The density of ZnSiSb2 (P3m1) should come to 4.78 g/cm³, within 0.01 g/cm³. I searched for the strain along [0001] under uniaxial stress that does this, using PBE in VASP 6.6.1. Keep in mind that the settings are limited to 0, +1.2, +2.4 and +3.6 %.

The first run, at 0 %, gave 4.89 g/cm³. So far the value is too high. Since stretching a crystal usually lowers its density, the next setting should be +1.2 %. It gives 4.85 g/cm³. A straight line through the two latest results hits the target near +3.3 %. The nearest setting is +3.6 %, and there the result was 4.78 g/cm³. This lies within the tolerance of the target. The search took three runs.